At which biaxial strain in the (0001) plane does the density of SiC (P6_3mc) reach 3.323 g/cm³, within 0.020 g/cm³? Calculations with PBE in GPAW 26.7.0 answer this. Only the settings -3, -1.5, 0, +1.5 and +3 % are available for runs.

Run 1 at 0 %: 3.156 g/cm³. It is known that stretching a crystal usually lowers its density. As the value so far is too low, -3 % is chosen next and yields 3.333 g/cm³.

With this result inside the tolerance, the search for 3.323 g/cm³ is complete. An exact value of 3.323 g/cm³ would lie at about -2.83 %, by interpolation.